We look for the strain along [100] under uniaxial stress that brings the volume per atom of SiC (Cm) to 10.734 Å³ within 0.005 Å³, calculating with PET-OMat-S in UPET. Calculations are available only at the following settings: -0.8, 0, +0.8 and +1.6 %.

Run 1 is made at −0.8 %. It gives 10.673 Å³. So far the result is too low. It is known that stretching a crystal usually gives it more volume. The search therefore continues with +0.8 %, and the calculation returns 10.736 Å³. That is within the tolerance, and no further run is needed.